We determine, with PBEsol calculations in Quantum ESPRESSO 7.5, the pressure that brings the volume per atom of LaS (rock salt) to 23.4 Å³ within 0.1 Å³. The available settings are limited to 0, 1.5, 3, 4.5 and 6 GPa.

A first calculation at 0 GPa gives 24.5 Å³. It is known that pressure lowers the volume per atom. With the value so far too high, the search moves to 3 GPa, which yields 23.7 Å³.

A straight line through the last two runs reaches the target at about 4.1 GPa. The nearest available setting is 4.5 GPa, which gives 23.4 Å³. The target value 23.4 Å³ is reached within the tolerance, which ends the search.